**Search for a target ionisation energy among films with (100) faces**

The question is which of 9 films with (100) faces has an ionisation energy within 0.040 eV of 5.765 eV. PBE+D3(BJ) calculations in CP2K 2026.2 are done for one candidate at a time. The geometries were taken from earlier relaxations with PBEsol.

The following table gives the band gap of every candidate. These values come from earlier calculations.

| candidate | crystal structure | film | band gap (eV) |
|---|---|---|---|
| AlGa2P3(100) | I-4m2 | 7.7 Å | 1.26 |
| GaCu2BS4(100) | I-4 | 5.1 Å | 0.93 |
| Ga3In2As4P(100) | I-4m2 | 6.1 Å | 0.22 |
| GaAlN2(100) | Pmn2_1 | 7.9 Å | 2.30 |
| Al3AsP2(100) | Imm2 | 5.9 Å | 0.31 |
| MgZn5O6(100) | C2 | 4.8 Å | 1.85 |
| K2HgO2(100) | I4/mmm | 5.8 Å | 0.47 |
| Mg2Sn3O8(100) | C2/m | 4.9 Å | 2.72 |
| AlInAg2Se4(100) | I-4 | 9.0 Å | 0.60 |

The choice was guided by earlier results for films with (100) faces, in which a larger band gap mostly comes with a higher ionisation energy. The first calculation is for AlInAg2Se4(100) and gives 5.702 eV. The result is too low, so a crystal with a larger band gap is chosen next: GaCu2BS4(100), with 0.93 eV. It gives 5.607 eV. The rule of thumb fails for GaCu2BS4(100), whose result is further from the target. So the band gap is not the only relevant quantity. Because the result is too low, AlGa2P3(100) is calculated next, as its band gap of 1.26 eV is larger. It gives 5.530 eV. For AlGa2P3(100), the result moved away from the target despite the rule of thumb. This indicates that band gap alone is not decisive. Because the result is too low, GaAlN2(100) is calculated next, as its band gap of 2.30 eV is larger. It gives 5.782 eV. With this result the search is complete: this crystal is the one required.